Crystals that contain tellurium: selection by volume per atom

Which of 14 crystals that contain tellurium has a volume per atom of 23.0 Å³, within 0.4 Å³? To answer this, the volume per atom is calculated for one candidate at a time with BEEF-vdW in VASP.

Known values of the mean atomic mass for all candidates appear in the table below.

| candidate | structure | mean atomic mass (u) |
|---|---|---|
| TiCu2HgTe4 | I-42m | 110.74 |
| Ti3Te5Se | R3 | 95.62 |
| Al2CuAgTe4 | I-4 | 91.97 |
| PbTe | CsCl type | 167.40 |
| Ag4TeSe5 | I4/m | 95.39 |
| AlAgTe2 | I-42d | 97.51 |
| ZrCdCu2Te4 | Aem2 | 105.14 |
| Sc2AsTe | R-3m | 73.11 |
| Cu2GeTe3 | Imm2 | 97.09 |
| Ga2CuAgTe2SeS | P1 | 84.64 |
| Cu2HgSiTeSeS2 | Cm | 78.31 |
| Zn2Cd2Te3Se | P3m1 | 102.17 |
| AlAgPbTe4 | I-4 | 121.78 |
| CdCu2SnTe4 | I-42m | 108.58 |

Guided by earlier results for crystals that contain tellurium, in which a higher mean atomic mass mostly came with a larger volume per atom, the search picks its candidates accordingly.

First in line is TiCu2HgTe4. Its calculated volume per atom is 30.6 Å³.

A lower mean atomic mass is needed after this high result, and Sc2AsTe, at 73.11 u, is calculated next, giving 23.3 Å³.

That crystal meets the target of 23.0 Å³, and the search stops here.